Target: a mean nearest-neighbour distance of 2.8506 Å for CdSe (rock salt), within 0.0010 Å. Parameter: strain along [111] under uniaxial stress. Method: SCAN in VASP. Runs are limited to 0, +1.2, +2.4 and +3.6 %.

The first run, at 0 %, gives 2.8427 Å. The current result is too low. Since stretching a crystal usually moves its atoms apart, the next run uses +2.4 %, on the side this indicates. It gives 2.8527 Å. Since the results at 0 % and +2.4 % bracket the target, +1.2 % is tried next and yields 2.8475 Å. Settings +1.2 % and +2.4 % are adjacent among those available, and the target of 2.8506 Å lies between their results. Neither result is within the tolerance. The closest is that of +2.4 %, at 2.8527 Å. Linear interpolation between the two results reaches 2.8506 Å at about +1.9 %.